Selection of crystals of space group C2 by volume per atom

The question was which of 11 crystals of space group C2 had a volume per atom of 16.7 Å³, within 0.6 Å³. The volume per atom was calculated for one candidate at a time with MACE-MPA-0 in MACE.

The candidates are listed below with their known mean atomic mass.

```
candidate,mean atomic mass (u)
Na4SiCO6,19
Hf2NbAl3C6,50
GaB6As,26
Na2TaNbO6,42
LiSbTe2,96
AgAu2Pt3,181
Mg2Ge2As3P,56
Si3C2O10,18
Ti2GaSeS2,51
SiGe3O8,31
AuPtSn6Bi2,152
```

Among crystals of space group C2, a higher mean atomic mass had mostly gone with a larger volume per atom in earlier results. The choice was guided by this.

1. Mg2Ge2As3P was calculated first. Its volume per atom was 24.7 Å³.
2. The result was too high, so a crystal with a lower mean atomic mass was taken next: Si3C2O10, whose mean atomic mass is 18 u. It gave 15.6 Å³.
3. A linear estimate from the last two results placed the target near a mean atomic mass of 23 u. The closest candidate left was GaB6As, with 26 u, which gave 10.8 Å³.
4. Contrary to the rule of thumb, GaB6As gave a value further from the target. The mean atomic mass alone did not decide the outcome. To raise the value, Ti2GaSeS2 was calculated next, its mean atomic mass being 51 u and thus higher. The result was 16.8 Å³.

This crystal matched the target of 16.7 Å³, and the search was ended after four runs.